For Li2O (antifluorite) I looked for the pressure that gives a volume per atom of 7.5 Å³, accepting a deviation of up to 0.1 Å³. The calculations were done with PET-MAD-S 1.6 in UPET. My runs are limited to 0, 3, 6 and 9 GPa.

A first calculation at 9 GPa yields 7.3 Å³.

The value so far is too low. Since pressure lowers the volume per atom, I moved to 3 GPa, which gave 7.7 Å³.

The straight line through the last two results meets the target at about 6.0 GPa. At 6 GPa, the closest setting, the result is 7.5 Å³.

That is within tolerance, so I stopped there.